Target: a band gap of 1.259 eV, within 0.070 eV, among 9 crystals of space group I-42m. Each candidate is calculated separately with PBEsol in FLEUR MaX-R8.1. All structures come from an earlier relaxation with r2SCAN. The candidates, with their mean atomic mass, which is known already:

| candidate | mean atomic mass (u) |
|---|---|
| Zn2AlCuTe4 | 91.46 |
| Mg2AlAuTe4 | 97.87 |
| Mg2GaCuSe4 | 62.22 |
| CdCu2SiSe4 | 72.93 |
| Al2CuAgS4 | 44.20 |
| Mg2AlAgTe4 | 86.73 |
| Cu2HgSnSe4 | 95.28 |
| CdAg2GeTe4 | 113.90 |
| ZnGa2GeN4 | 41.69 |

Earlier results for crystals of space group I-42m show that those with a higher mean atomic mass mostly have a smaller band gap. That guides which candidate to try.

Candidate 1 is Mg2GaCuSe4, with a band gap of 0.939 eV.

Too low. Going to a lower mean atomic mass, I picked Al2CuAgS4 (44.20 u), which gives 1.261 eV.

So this crystal is the one, and no further candidates need checking.